For KLiTe (P4/nmm), we searched for the biaxial strain in the (001) plane yielding a strain normal to the plane of -1.0 % within 0.2 %, with each run calculated at the PBE level in GPAW 26.7.0. Runs can be carried out only at -2, -1, +1 and +2 %, with no intermediate settings.

At -2 %, the initial run returns 1.9 %. So far the value is too high. It is known that a crystal that is stretched in a plane usually gets thinner across it, and the search therefore continues with +1 %, for which we obtain -0.9 %. This value is within the tolerance, so the search ends after two runs.